This search looks for the biaxial strain in the (111) plane that gives CeO2 (fluorite) a volume per atom of 13.826 Å³, within 0.020 Å³. All runs use SevenNet-0 in SevenNet 0.13.0. The available settings are -2, -1, 0, +1 and +2 %. No others can be run.

The search starts at -2 %, which gives 13.392 Å³.
Stretching a crystal usually gives it more volume. The value so far is too low. So -1 % is tried next. It gives 13.497 Å³.
A straight line through the last two runs reaches the target at about +2.1 %. The nearest available setting is +2 %. It gives 13.817 Å³.
The target was 13.826 Å³. This result is within the tolerance. No further runs are needed.